### Finding the pressure that gives NiPd3Ge4 (Pm) a chosen density

Using GPAW 26.7.0 with PBEsol, we search for the pressure at which NiPd3Ge4 (Pm) reaches a density of 9.700 g/cm³, within 0.030 g/cm³. Calculations are available only at the following settings: 0, 2.5, 5, 7.5 and 10 GPa.

Our starting point is 0 GPa, which gives 9.139 g/cm³.

The value so far is too low. Since pressure raises the density, the next setting should lie on the side this indicates, so we try 5 GPa. It gives 9.429 g/cm³.

Taking the last two runs and joining them with a straight line, we expect the target at roughly 9.7 GPa. The closest available setting, 10 GPa, gives 9.688 g/cm³.

The result lies within the tolerance, so no further runs are needed.